Here we have 9 films that contain antimony, and we want the one whose ionisation energy is 5.101 eV, within 0.020 eV. We'll compute ionisation energy candidate by candidate with PBEsol in the unnamed plane-wave code. Here is the mean nearest-neighbour distance of each candidate, from earlier calculations:

```
candidate,crystal structure,film,mean nearest-neighbour distance (Å)
AlIn4Sb2P3(11-20),R3m,8.6 Å,2.5328
LaSbO4(010),Pbcn,12.9 Å,2.0309
Li3SbO4(100),I4/mmm,6.2 Å,1.9829
Al2SbP(11-20),P3m1,14.3 Å,2.4267
Sb4Te3Se3(010),C2/m,4.2 Å,2.6375
Mg2SbN3(110),Cmc2_1,5.1 Å,1.9715
Al2Ga3SbP4(11-20),R3m,5.9 Å,2.3713
Ga3Sb2As(110),Cmc2_1,12.4 Å,2.5028
CuSbS2(100),Pnma,15.0 Å,2.3253
```

Looking at earlier results for films that contain antimony, we see that a larger mean nearest-neighbour distance usually comes with a lower ionisation energy. That tells us where to look.

We begin with AlIn4Sb2P3(11-20) and get an ionisation energy of 4.997 eV.

Too low. Next is Al2SbP(11-20), whose mean nearest-neighbour distance is smaller at 2.4267 Å, and it gives 4.753 eV.

So Al2SbP(11-20) took us further from the target, even though mean nearest-neighbour distance said otherwise. Mean nearest-neighbour distance is only a rough guide, and the search continues. Since the result is below the target, we pick Li3SbO4(100) with its smaller mean nearest-neighbour distance of 1.9829 Å. That gives 5.710 eV.

A straight line through the last two results puts the target at a mean nearest-neighbour distance of about 2.2653 Å. The closest remaining candidate is CuSbS2(100), at 2.3253 Å, and it gives 5.097 eV.

That's on target: CuSbS2(100) gives 5.097 eV, and it took four runs in total.